Tuning the minimum direct gap of MgGeN2 (P3m1) by thickness of a film with (11-20) faces

Target: a minimum direct gap of 3.050 eV for MgGeN2 (P3m1), within 0.030 eV. Setting: thickness of a film with (11-20) faces. Method: PBE0@PBE in GPAW 26.7.0. Before these calculations, all structures had been relaxed with PBEsol. Calculations are available only at 6.4, 9.6, 12.8 and 16 Å.

At 12.8 Å, the result is 2.632 eV.

This falls short of the target. A single run gives no direction. At 16 Å, the result is 2.540 eV.

The value moved away from the target. We go to the other side, to 9.6 Å, and obtain 2.780 eV.

The change was in the right direction but too small. We go further, to 6.4 Å, and obtain 3.059 eV.

The target is reached at 6.4 Å, with 3.059 eV. In total, we made four runs.